### Dependence of the strain normal to the plane of Ga3InN4 (Cm) on biaxial strain in the (100) plane

For Ga3InN4 (Cm), the biaxial strain in the (100) plane that gives a strain normal to the plane of 0.873 % within 0.200 % is determined with LDA, using VASP 6.6.1. The available settings are limited to -3, -1.5, +1.5 and +3 %.

A value of 1.739 % results from the initial run at -3 %.

The value obtained so far is too high. Since a crystal that is stretched in a plane usually gets thinner across it, +1.5 % was run next, and -0.862 % was obtained.

The last two runs, joined by a straight line, point to about -1.5 %. The nearest setting that can be used is -1.5 %, where 0.864 % is found.

This lies within the tolerance of the target, and the search is stopped here.